### Search among crystals of space group Pm that contain silicon for a wanted density

The aim is to identify, among 13 crystals of space group Pm that contain silicon, one with a density of 6.330 g/cm³ (within 0.300 g/cm³), calculating candidates one after another with PBEsol in the unnamed code. For each candidate, the known mean atomic mass is given in the following table.

| candidate | mean atomic mass (u) |
|---|---|
| HfTiW2Si4 | 88.3 |
| CoPd3Si4 | 61.3 |
| Pt8Si3Ge | 143.1 |
| Ti2Pt2Si3Ge | 80.3 |
| SiGe5P8 | 45.6 |
| ZrSi2Ge3N8 | 34.1 |
| Hf2TiTaSi4 | 87.3 |
| Ti4Ni3PdSi4 | 48.9 |
| ZrSi3Ge2N8 | 30.9 |
| HfTiSi4N8 | 32.2 |
| NiPd2IrSi4 | 72.0 |
| Ni2Pd2Si3Ge | 60.9 |
| NiPd3Ir4Si5Ge3 | 94.1 |

Since, for crystals of space group Pm that contain silicon, a higher mean atomic mass has mostly been found together with a higher density, this trend served as a guide for the choice.

The search opens with ZrSi3Ge2N8, whose density comes out at 4.270 g/cm³. Since the value is below the target, the next choice is Ti4Ni3PdSi4, whose mean atomic mass is higher at 48.9 u. The result is 6.138 g/cm³. Hence this crystal is the one being looked for, and no further candidates need to be examined.